For CuPd (CsCl type), the strain along [110] under uniaxial stress that gives a density of 10.79 g/cm³, within 0.01 g/cm³, is sought here with PBEsol in VASP 6.6.1. The accessible settings are limited to -2, -1, 0, +1 and +2 %, and no intermediate values can be run.

Starting at 0 %, the result is 10.85 g/cm³. So far the result is too high, and stretching a crystal usually lowers its density. This points to +1 % as the next setting, which yields 10.82 g/cm³.

Drawing a straight line through the last two results points to about +2.0 %. At +2 %, the nearest setting available, the result is 10.79 g/cm³. That result lies within the tolerance, so the search stops here after three runs.